The question was at which shear strain between [110] and [001] the mean nearest-neighbour distance of NbRu (P4/mmm) reached 2.722 Å, within 0.003 Å. We answered it with PET-OMat-S calculations in UPET. The available settings were 0, +1.2, +2.4 and +3.6 %. No others could be used.

The first run was at 0 %. It gave 2.763 Å. The first run sat at the edge of the available settings, and its value came out too high. That left one side to search. +2.4 % came next and gave 2.731 Å.

We drew a straight line through the last two results. It hit the target near +3.1 %. We ran the closest setting, +3.6 %, and got 2.715 Å. +2.4 % and +3.6 % were neighbouring settings. The target of 2.722 Å lay between their results. Neither result was within the tolerance. The closer one was +3.6 %, at 2.715 Å. A straight line between the two results reached the target at about +3.1 %.

Here is the full record of runs, from first to last.

| strain (%) | mean nearest-neighbour distance (Å) |
|---|---|
| 0 | 2.763 |
| 2.4 | 2.731 |
| 3.6 | 2.715 |